For PbO2 (rutile), the biaxial strain in the (110) plane giving a volume per atom of 14.75 Å³, with a tolerance of 0.02 Å³, was searched for. The calculations were carried out at the MACE-MPA-0 level using MACE. Runs are available at -0.5, 0, +0.5 and +1 % only.

A first calculation was made at 0 %, yielding 14.86 Å³.

A value that is too high has been obtained up to this point. Since stretching a crystal usually gives it more volume, the setting -0.5 % is selected next, and the result is 14.74 Å³. This lies within the tolerance, and the search is ended.